### Which biaxial strain in its plane gives MoO3 (single layer) the band gap I want

This page records a search for the biaxial strain in its plane that brings the band gap of MoO3 (single layer) to 1.525 eV (tolerance 0.030 eV), using WC in SIESTA. Runs are possible at -2, -1, 0, +1 and +2 % and at no other settings.

I started at -1 %, which gives 1.212 eV. Too low so far. With only one point the direction is unclear, so the second run is at -2 %, giving 1.023 eV. The linear estimate from the last two points is about +0.7 %. I ran the closest available setting, +1 %, and got 1.542 eV. That is close enough to 1.525 eV, so I ended the search here.